At which biaxial strain in the (0001) plane does the strain normal to the plane of TiSe2 (CdI2 type) reach 0.26 %, within 0.05 %? This was determined by PBE+D3(BJ) calculations in GPAW. The setting may take the values -1, -0.5, +0.5 and +1 % and no others.

The value obtained at +1 %, the starting point, is -0.51 %.

The result up to this point is too low. Given that a crystal that is stretched in a plane usually gets thinner across it, the setting +0.5 % is taken next, and it gives -0.26 %.

According to a straight line through the last two values, the target should be met at roughly -0.54 %. The run at -0.5 %, the nearest setting available, gives 0.27 %.

This result is close enough to the target, within the stated tolerance, and the search ends at this point.

The complete set of runs, in the order in which they were made, is given in the following table.

```
strain (%)	normal strain (%)
1	-0.51
0.5	-0.26
-0.5	0.27
```